# Finding the biaxial strain in the (001) plane that gives Ge3SnO8 (C2/m) the volume per atom we want

Our goal here is a volume per atom of 10.108 Å³ for Ge3SnO8 (C2/m), within 0.010 Å³. We vary the biaxial strain in the (001) plane and calculate each setting with rigid-ion Morse in LAMMPS. The settings we can actually compute are -1, -0.5, 0, +0.5 and +1 %, and that is the full list.

The first run, at +0.5 %, gives 10.054 Å³. Right now we are too low. Here the physics helps: stretching a crystal usually gives it more volume. That points us to +1 %, which gives 10.110 Å³. That falls inside the tolerance around the target, and we are done after two runs.